The aim was to find the strain along [100] under uniaxial stress at which the mean nearest-neighbour distance of TiTaC2 (P4/mmm) reached 2.191 Å, within 0.001 Å. Each run was a MACE-MPA-0 calculation in MACE. The settings open to the runs were limited to -1, 0, +1 and +2 %.

The first calculation was done at 0 % and gave 2.195 Å. The value was above the target. With only one run the direction was unknown, so a second run followed at +1 %, giving 2.192 Å. That value was close enough to 2.191 Å, and the search stopped there, having taken two runs.